This section looks for a crystal among 12 crystals of three elements whose longitudinal speed of sound is 6.505 km/s, give or take 0.200 km/s. Candidates are calculated one by one with optPBE-vdW in VASP.

Each candidate's volume per atom has been calculated before, and the values are gathered here.

```
candidate         structure  volume per atom (Å³)
InNi2Au              P4/mmm                  15.1
InAuPd2              P4/mmm                  17.3
InCu2Au              P4/mmm                  16.2
BaSiO3     cubic perovskite                  11.2
Ca3PbF8               Pm-3m                  15.0
TiVN2                P4/mmm                   9.2
AlAuTe2               I-42d                  31.3
CaPb3F8               Pm-3m                  16.9
InCuO2                 R-3m                  14.4
NaAlTe2               I-42d                  34.5
ZnBeTe2                P3m1                  26.4
SrAgO2               P4/mmm                  15.4
```

For crystals of three elements, a larger volume per atom has mostly gone along with a lower longitudinal speed of sound in earlier results. That trend guides which candidate to try. Our first calculation, for TiVN2, yields 9.497 km/s. Since the result is above the target, the next candidate should have a larger volume per atom. We pick InAuPd2 (17.3 Å³), which gives 3.957 km/s. A linear estimate through the two most recent results gives a volume per atom of about 13.6 Å³. Of the candidates still available, InCuO2 lies nearest at 14.4 Å³, and its result is 5.228 km/s. From a linear estimate based on the last two results, the target lies at a volume per atom of about 11.5 Å³. Among those left, BaSiO3 is nearest (11.2 Å³) and gives 7.372 km/s. No untried candidate has a volume per atom between 11.2 Å³ and 14.4 Å³, which is where the results so far and the search rule place the wanted crystal. The search therefore ends here without a hit, with BaSiO3 closest at 7.372 km/s.